Calculations with PBE, performed with SIESTA, are used to establish at which biaxial strain in the (001) plane the strain normal to the plane of Hf3W4Si5 (Cm) comes to -0.569 % within 0.100 %. The settings open to calculation are restricted to -1.5, -0.75, +0.75 and +1.5 %.

At -0.75 %, the first run yields 0.604 %.
The value obtained so far is too high. Since a crystal that is stretched in a plane usually gets thinner across it, the next run is made at +0.75 %, which gives -0.591 %.
Since this falls within the tolerance, the search is complete, two runs having been made.
Interpolation between the runs places the exact value of -0.569 % at about +0.722 %.